Setting the change in volume per atom of AlAs (zinc blende) by adjusting the pressure

At which pressure does the change in volume per atom of AlAs (zinc blende) reach -1.452 %, within 0.100 %? Calculations with PET-OMAD-S in UPET answer this. We are restricted to runs at 0.5, 1, 1.5 and 2 GPa.

A first run is made at 2 GPa, and it gives -2.753 %.

Next comes 1.5 GPa, which gives -2.103 %. It is chosen because the first run, made at the extreme setting, gave a value that was too low, so only settings on the opposite side are left to try.

A linear estimate based on the last two runs gives about 1.00 GPa. Running at the nearest setting, 1 GPa, yields -1.429 %.

The search is therefore complete after three runs, with the result within the tolerance.